This problem asks for the biaxial strain in the (001) plane that brings the strain normal to the plane of Pb3SeS2 (I4/mmm) to 0.19 %, within 0.02 %. Each run is a PBEsol calculation in VASP 6.6.1. The settings for which runs can be made are limited to -1, -0.5, +0.5 and +1 %. Values between or beyond these cannot be calculated.

Starting at -0.5 %, the calculation gives 0.10 %.

With the value too low, the choice of the next setting follows from physics: a crystal that is stretched in a plane usually gets thinner across it. The run at -1 % gives 0.19 %. This result is acceptable within the tolerance, which ends the search.